This search goes through 17 films that contain oxygen, one at a time, until one shows an ionisation energy of 8.55 eV within 0.20 eV. Method: HSEsol in VASP. Structures were relaxed beforehand with PBEsol.

From earlier calculations, band gap for each candidate is as follows.

```
candidate       crystal structure                     film  band gap (eV)
SiGeO4(100)               P-42_1m                    4.3 Å           4.98
TiGeO4(100)                Pmn2_1                    8.7 Å           3.85
CdO(11-20)               wurtzite                    5.4 Å           2.06
TaInO4(001)                  P2/c                   10.3 Å           4.31
TiO2(10-11)                P6_222                    3.9 Å           4.24
SiGeN2O(010)                   Cm                    8.9 Å           3.37
LaNbSi2O8(100)              I-4m2                   10.3 Å           3.91
MgZn3O4(11-20)                R3m                    6.5 Å           3.27
HfTiO4(001)                  P2/c                   10.1 Å           3.71
ScInCu2O4(010)               C2/m                    6.5 Å           2.09
HfO2(010)                P2_12_12                   10.3 Å           3.65
YCuSO(11-20)                  R3m                    5.7 Å           2.49
NaLi9O5(311)                    –  14 Å, Na at the surface           2.47
GaCuO2(11-20)            P6_3/mmc                    7.4 Å           2.12
Cu2O(111)                   Pn-3m                    9.8 Å           1.92
Li9CuO5(311)                    –  14 Å, Cu at the surface           3.12
TiSiO4(100)                  Cmmm                   12.5 Å           2.74
```

Among films that contain oxygen, a larger band gap has mostly gone with a higher ionisation energy in earlier results, so that guides which candidate to try.

The first candidate is LaNbSi2O8(100). Its ionisation energy comes out as 8.11 eV. Since the value is too low, TiO2(10-11) is tried next for its larger band gap of 4.24 eV. It gives 8.58 eV. Close enough to 8.55 eV, so this crystal is the one looked for.